Locating the pressure at which KH (rock salt) reaches the wanted band gap

Task for KH (rock salt): tune the pressure until the band gap hits 7.1 eV, within 0.1 eV. All runs use GLLB-SC in GPAW. Before these calculations, another method, PBEsol, relaxes the crystal structures. The only settings we can calculate are 0, 1.5, 3 and 6 GPa.

At 0 GPa the calculation returns 7.6 eV. The first run sits at an end of the available settings and comes out too high. That leaves settings on one side only. Next is 1.5 GPa, which gives 7.5 eV. From the last two runs a straight line gives roughly 7.5 GPa. We take 6 GPa as the nearest setting. Result: 7.1 eV. This is within the tolerance, so the search stops here.